**Tuning the minimum direct gap of SiO2 (P6_222) by pressure**

We want to find the pressure at which the minimum direct gap of SiO2 (P6_222) reaches 5.935 eV, within 0.009 eV. To answer this, we run calculations with PBE in Quantum ESPRESSO. For this question, the available settings are 0, 2.5, 5 and 10 GPa, and we cannot compute any values in between.

The search starts at 2.5 GPa, where the result is 5.822 eV. The value lies below the target. Since a single run does not tell us the direction, we try 0 GPa next and obtain 5.750 eV. A straight line through the last two runs reaches the target at about 6.4 GPa. The nearest available setting is 5 GPa, which gives 5.877 eV. The last change helps but falls short, so the next run goes further, to 10 GPa. It yields 5.939 eV. This meets the target of 5.935 eV within the tolerance, and the search finishes after four runs. If we interpolate between the runs, we find that exactly 5.935 eV lies at about 9.68 GPa.